The search covers 9 crystals of space group R3m. Goal: a maximum zone-centre phonon frequency without LO shift of 231.9 cm⁻¹, within 10.0 cm⁻¹. Each candidate is run separately with PW91 in SIESTA.

Candidates and their volume per atom, from earlier calculations:

```
candidate,volume per atom (Å³)
AlInO3,11.380
MgSiN2,11.205
GaInAsN,20.219
ZnGeN2,12.095
KNbO3,13.259
MgGeN2,12.596
GaInSbAs,30.203
TiWCN,10.251
MgSnN2,14.837
```

In earlier results on crystals of space group R3m, volumes per atom and maximum zone-centre phonon frequencies without LO shift mostly move in opposite directions: a larger volume per atom, a lower maximum zone-centre phonon frequency without LO shift. That guides the choice.

A first run on TiWCN returns a maximum zone-centre phonon frequency without LO shift of 691.9 cm⁻¹. The last result is above the target, so the search moves to a larger volume per atom. GaInAsN, with 20.219 Å³, gives 463.2 cm⁻¹. Too high. A crystal with a larger volume per atom comes next: GaInSbAs, at 30.203 Å³. It gives 229.9 cm⁻¹. With this result, the crystal sought is identified.